# Screening crystals of space group I-4m2 for a given band gap

Here we search 11 crystals of space group I-4m2 for a band gap of 1.659 eV within 0.200 eV. We run HSE06 calculations in VASP 6.6.1, one candidate after the other. The crystal structures were relaxed beforehand with a different method, PBE.

Here are the candidates together with their known mean atomic mass.

```
candidate	mean atomic mass (u)
Hg5TeS4	126
Al3As2P	44
LaScAs2O8	38
RbMg2AsS	48
AlGa2As2N	55
Si4SnC5	29
GeSnO4	43
LuNbSiGeO8	41
In3As2P	88
GeSb2Te4	118
Ga3As2P	65
```

Among crystals of space group I-4m2, a higher mean atomic mass has mostly gone with a smaller band gap in earlier results. This tells us where to look first.

1. We begin with LuNbSiGeO8, which gives 4.397 eV.
2. Too high. We therefore choose In3As2P, with a higher mean atomic mass of 88 u, and obtain 0.468 eV.
3. A straight line through the last two results puts the target at a mean atomic mass of about 74 u. Of the candidates left, Ga3As2P comes nearest, with 65 u, and it gives 1.484 eV.

This result agrees with 1.659 eV within the tolerance, and the search ends with this crystal after three runs.